# Finding a crystal with a given minimum direct gap among crystals that contain gallium

We have 10 crystals that contain gallium. We look for one with a minimum direct gap of 3.0 eV, within 0.1 eV. Each candidate is calculated separately with WC, using GPAW. The table lists the volume per atom for each candidate. These values come from earlier calculations.

```
candidate  structure  volume per atom (Å³)
GaAgSe2        I-42d                 24.50
GaCu2BSe4        I-4                 19.11
AlGaO3           R32                  9.31
GaBN2           P3m1                  8.83
Ga6AsP5         P3m1                 20.97
Al3GaAs3P         Cm                 22.32
BaZrGa2O6     P4/mmm                 11.53
AlGa4As5         I-4                 23.01
GaAlSb2          R3m                 28.82
SrGaGeH         P3m1                 18.77
```

To choose, we look at earlier results for crystals that contain gallium. There, a smaller minimum direct gap mostly goes with a larger volume per atom.

Start with Al3GaAs3P. Its minimum direct gap is 1.5 eV.

The value is below the target. The next candidate should have a smaller volume per atom. We take BaZrGa2O6, whose volume per atom is 11.53 Å³. The result is 2.1 eV.

The result lies below the target. So we turn to GaBN2, which has a smaller volume per atom of 8.83 Å³. Its value is 3.0 eV.

This is the crystal sought. We found it after three runs.